We want to find, among 13 crystals that contain silicon, one with a formation energy of -2.690 eV/atom give or take 0.100 eV/atom. Each candidate is calculated in turn using VASP with LDA.

From earlier calculations, the mean nearest-neighbour distance of every candidate is already known:

\begin{tabular}{lrr}
\hline
candidate & structure & mean nearest-neighbour distance (Å) \\
\hline
TaSi3C4 & P3m1 & 1.909 \\
Si5Sn3 & R3m & 2.429 \\
TiSi2O6 & C222 & 1.634 \\
Si3GeO8 & Immm & 1.773 \\
Ni4Si3Ge & Pm & 2.261 \\
TiNi6Si4 & P-6m2 & 2.261 \\
Zr2NiRuSi2 & R-3m & 2.486 \\
PdPt2Si3 & P4mm & 2.425 \\
VWSi2 & Pmmm & 2.493 \\
CuSiC & half-Heusler & 2.235 \\
HfSiSnO6 & P2 & 1.750 \\
Ta3VSi4 & Pmm2 & 2.570 \\
ZnHgPt2Si4 & P-3m1 & 2.490 \\
\hline
\end{tabular}

Among crystals that contain silicon, a larger mean nearest-neighbour distance has mostly gone with a higher formation energy in earlier results, and the search uses this to choose candidates.

For VWSi2, the first candidate, we get -0.144 eV/atom.

Above target. Going to a smaller mean nearest-neighbour distance, we calculate TaSi3C4 (1.909 Å) and get -0.051 eV/atom.

The result for TaSi3C4 moved away from the target, against the rule of thumb, so mean nearest-neighbour distance is clearly not the only thing that matters. We need to come down, so we try TiSi2O6, whose mean nearest-neighbour distance of 1.634 Å is smaller. The calculation gives -3.165 eV/atom.

The last two results, joined by a straight line, point to a mean nearest-neighbour distance near 1.676 Å. Running HfSiSnO6, whose mean nearest-neighbour distance of 1.750 Å is the nearest among those left, gives -2.715 eV/atom.

That matches -2.690 eV/atom within the tolerance, so this crystal is the one, found after four runs.